Finding the biaxial strain in the (001) plane that gives K2Li3GaO4 (P2_1/c) a target band gap

For K2Li3GaO4 (P2_1/c), I need the biaxial strain in the (001) plane that brings the band gap to 3.592 eV, within 0.010 eV. The runs use PBE in Quantum ESPRESSO. My choice is limited to -1.6, -0.8, 0, +0.8 and +1.6 %.

The first run, at 0 %, gives 3.471 eV. The value is too low, and one run gives no direction. Second run at -1.6 %: 3.586 eV. This is close enough to 3.592 eV. The search ends after two runs.